**Tuning the volume per atom of BeTe (zinc blende) by strain along [111] under uniaxial stress**

The aim was to find the strain along [111] under uniaxial stress at which BeTe (zinc blende) attained a volume per atom of 21.768 Å³ within 0.030 Å³. Calculations were performed with PBEsol in Quantum ESPRESSO 7.5. Only the settings -2, -1, 0, +1 and +2 % were available for the calculations.

We started at 0 % and obtained 22.040 Å³.

The next step followed from the fact that stretching a crystal usually gives it more volume. Given that the value so far was too high, -2 % was evaluated and produced 21.759 Å³.

With this value within the tolerance, the search ended.